At which share of Ni replaced by Cu does the lattice parameter a of AlNi (CsCl type) reach 2.9440 Å, within 0.0050 Å? Calculations with MACE-MPA-0 in MACE answer this. The possible settings are 0, 25, 50, 75 and 100 %, and no others.

At 100 %, the starting value is 2.9795 Å. Since the first run was already at an end of the range and came out too high, all remaining settings lie on one side. 75 % is next and gives 2.9444 Å. The result is within tolerance, which ends the search after two runs.